Tuning the volume per atom of Ba2ZrTiO6 (P4/mmm) by strain along [110] under uniaxial stress

The aim is to find the strain along [110] under uniaxial stress that gives Ba2ZrTiO6 (P4/mmm) a volume per atom of 13.973 Å³, to within 0.010 Å³. Runs with MACE-MPA-0+D3(BJ) in MACE settle the question. Runs are available only at the following settings: -1.2, 0, +1.2 and +2.4 %.

At 0 %, the starting point, the result is 14.054 Å³.

At this point the value is too high. We know that stretching a crystal usually gives it more volume. Following that, the next choice is −1.2 %, and the result is 13.970 Å³.

This result is close enough to the target of 13.973 Å³, and the search stops after two runs.

To hit 13.973 Å³ exactly, interpolation between the runs gives a setting of about −1.16 %.